Finding the biaxial strain in the (001) plane at which Pt2Si (I4/mmm) reaches a given Fermi velocity

In this example, the biaxial strain in the (001) plane is sought at which the Fermi velocity of Pt2Si (I4/mmm) reaches 6.849 ×10⁵ m/s, within 0.400 ×10⁵ m/s. The question is answered by calculations with PBEsol in the unnamed plane-wave code. It should be kept in mind that runs are possible at -3, -1.5, 0, +1.5 and +3 % and at no other settings.

At -3 %, the first run gives 11.691 ×10⁵ m/s. A value that is too high was found at the first setting, which lies at the edge of the available range. All remaining candidates are on one side of it. 0 % is therefore chosen, and the result is 10.518 ×10⁵ m/s. The value has moved towards the target, but not far enough. So the setting is moved further in the same direction, to +3 %, where 5.927 ×10⁵ m/s is obtained. At 0 % and +3 %, one result is above the target and the other below it. A run at +1.5 %, between the two, gives 7.887 ×10⁵ m/s. Settings +1.5 % and +3 % are neighbours, and their results enclose the target, 6.849 ×10⁵ m/s. Neither of them is close enough, so the search ends without a match. The best result, 5.927 ×10⁵ m/s, is given by +3 %. By linear interpolation, the target would be reached at about +2.3 %.